Goal: find a crystal among 12 crystals that contain indium with a band gap of 1.1 eV ± 0.1 eV. Each candidate gets its own PW91 run in GPAW. These runs start from structures that PBEsol had already relaxed. Known mean atomic mass for all candidates:

| candidate | structure | mean atomic mass (u) |
|---|---|---|
| Al3InSn2O8 | Cm | 40.08 |
| Al3GaIn2P6 | Cm | 47.18 |
| Ga2InBN4 | P3m1 | 40.14 |
| AlGaInSb3 | P3m1 | 96.13 |
| GaIn2As2N | Imm2 | 77.20 |
| GaInSbN | Pmm2 | 80.08 |
| Ga2InN3 | Cmc2_1 | 49.38 |
| AlGa2In3N6 | P3m1 | 49.58 |
| Al2In2SbP3 | Amm2 | 62.29 |
| Sc3InO6 | Cm | 34.57 |
| GaInAs2 | Pmn2_1 | 83.60 |
| GaInP2 | P-4m2 | 61.62 |

Earlier results for crystals that contain indium show that those with a higher mean atomic mass mostly have a smaller band gap. That guides which candidate to try.

1. AlGaInSb3 goes first and comes out at 0.0 eV.
2. Too low. Going to a lower mean atomic mass, I picked GaIn2As2N (77.20 u), which gives 0.0 eV.
3. That's too low, so next is a crystal with a lower mean atomic mass: AlGa2In3N6, at 49.58 u. It gives 0.2 eV.
4. The result is below the target, so the next candidate should have a lower mean atomic mass. Sc3InO6 has 34.57 u and comes out at 3.6 eV.
5. A linear estimate from the two most recent results suggests a mean atomic mass of approximately 45.61 u. The nearest remaining candidate is Al3GaIn2P6, with 47.18 u, which yields 1.5 eV.
6. A straight line through the last two results puts the target at a mean atomic mass of about 49.58 u. Among the remaining candidates, Ga2InN3 comes nearest, at 49.38 u. It gives 1.1 eV.

This result fits, so this crystal is the answer and the search ends.